Finding the share of Fe replaced by Cu that gives FeBr2 (sheet) a target work function

The task is to find the share of Fe replaced by Cu at which FeBr2 (sheet) has a work function of 5.416 eV, to within 0.020 eV. The work function is calculated with PBEsol in GPAW. The available settings are 0, 8.33, 14.29 and 25 %, and no other values can be run.

A first run is made at 14.29 %, and it gives 5.254 eV.

The first result falls short of the target. A second point is needed to see the direction, so we calculate at 0 % and get 5.059 eV.

From a straight line through the two latest points, the target should be near 26.2 %. At 25 %, the nearest possible setting, we get 5.413 eV.

The search is therefore complete after three runs, with the result within the tolerance.